The question here is at which biaxial strain in the (10-10) plane the in-plane stress of AlInS3 (P6_3/mmc) reaches 1.2 GPa, to within 0.2 GPa. We answer it with PET-MAD-S 1.6 calculations in UPET. The set of possible runs is fixed: -2, -1, +1 and +2 %.

The first run, at -2 %, gives -2.3 GPa.

The value so far is too low. Since more stretching needs more tensile stress, the next run moves to +1 %, which gives 1.1 GPa.

The result lies within the tolerance, which ends the search after two runs.